Target: a transverse speed of sound of 1.3 km/s, within 0.1 km/s, among 8 crystals that contain sulfur. Candidates are calculated sequentially with CHGNet 0.3.0+D3(BJ) in the chgnet package. Earlier calculations give the following values of mean nearest-neighbour distance for the candidates.

| candidate | mean nearest-neighbour distance (Å) |
|---|---|
| Zn2SeS (R3m) | 2.3602 |
| Cd4TeS3 (P-43m) | 2.5876 |
| MgZnSeS (P3m1) | 2.3818 |
| Cd4Te3S (P-43m) | 2.6594 |
| Mg2SeS (R3m) | 2.4610 |
| CdS (zinc blende) | 2.5426 |
| Hg2SeS (R3m) | 2.5852 |
| ZnCdSeS (P3m1) | 2.4077 |

For crystals that contain sulfur, earlier calculations indicate that a lower transverse speed of sound mostly accompanies a larger mean nearest-neighbour distance. The candidates are ranked accordingly.

The search starts with Cd4Te3S. Its transverse speed of sound comes out at 0.5 km/s. The result lies below the target. We therefore move to a smaller mean nearest-neighbour distance and try Mg2SeS (2.4610 Å), which gives 1.3 km/s. At 1.3 km/s, the value for Mg2SeS is within tolerance, completing the search after two runs.